For BN (Fmm2), we need the number of layers at which its minimum direct gap comes to 3.805 eV within 0.007 eV. We find it with non-SCC DFTB+LJ runs in DFTB+ 25.1. Before these calculations, the crystal structures were relaxed with rev-vdW-DF2. We can run at 1, 2, 3 and 4 layers only.

Starting at 2 layers, the calculation yields 3.843 eV. This lies above the target. A second run at 4 layers sets the direction and gives 3.784 eV.

The target lies between the results at 2 layers and 4 layers, so the next run is at 3 layers. It gives 3.802 eV. The target of 3.805 eV is thus met within the tolerance after three runs.

The runs described above are listed below in the order they were made.

| layers | minimum direct gap (eV) |
|---|---|
| 2 | 3.843 |
| 4 | 3.784 |
| 3 | 3.802 |